Choosing the biaxial strain in the (10-10) plane that gives VSi2 (P6_422) a wanted density

We want the biaxial strain in the (10-10) plane at which VSi2 (P6_422) has a density of 4.963 g/cm³, give or take 0.020 g/cm³. To find it we run PET-OMat-S calculations with UPET 0.3.1. What we have to work with is a fixed set of settings, namely -4.5, -3, -1.5 and 0 %.

First we try 0 %. That gives 4.628 g/cm³. The value so far is too low, and since stretching a crystal usually lowers its density, the next setting to try is −3 %, which gives 4.849 g/cm³. The linear estimate from the last two runs is about −4.5 %. We take −4.5 %, as close as we can get, which gives 4.954 g/cm³. This lands close enough to 4.963 g/cm³, so we are done after three runs.